TiMoN2 (P-6): setting the volume per atom by strain along [11-20] under uniaxial stress

Calculations with PBE, run in Quantum ESPRESSO, are used to find the strain along [11-20] under uniaxial stress at which TiMoN2 (P-6) has a volume per atom of 10.55 Å³ to within 0.01 Å³. The available settings are limited to -1, 0, +1 and +2 %.

Starting at 0 % gives 10.60 Å³. −1 % is chosen next because the value is too high and stretching a crystal usually gives it more volume. It gives 10.55 Å³. This is within the tolerance, so the search ends.